## The work function across films with (0001) faces: a search for one value

Our goal is a work function of 3.112 eV, within 0.050 eV, among 10 films with (0001) faces. We compute the work function of one candidate after another with PBE in CP2K. Previous calculations supply the mean nearest-neighbour distance for all candidates, which the table shows.

| candidate | crystal structure | film | mean nearest-neighbour distance (Å) |
|---|---|---|---|
| Li(0001) | – | 10 Å, Li at the surface | 3.00 |
| Te5S2(0001) | – | 14 Å, S at the surface | 2.60 |
| LaSc2(0001) | – | 9 Å, Sc at the surface | 3.44 |
| Ta5Si4Ge6(0001) | – | 11 Å, Si at the surface | 2.59 |
| InBi(0001) | – | 8 Å, In at the surface | 3.19 |
| AlCo2Si2(0001) | P-3m1 | 9.3 Å | 2.32 |
| Ta5Ge6As4(0001) | – | 11 Å, As at the surface | 2.66 |
| VSi2(0001) | P6_422 | 8.4 Å | 2.48 |
| CrW4(0001) | R-3m | 13.5 Å | 2.61 |
| Cu6RhSn(0001) | – | 8 Å, Rh at the surface | 2.61 |

Earlier results on films with (0001) faces point to a trend: where the mean nearest-neighbour distance is larger, the work function is mostly smaller. This trend guides the choice.

First we calculate Te5S2(0001), which gives a work function of 5.369 eV. Since the value lies above the target, we move to a larger mean nearest-neighbour distance and take LaSc2(0001), at 3.44 Å. It yields 3.132 eV. With this crystal the search is complete after two runs, since it is the one we are looking for.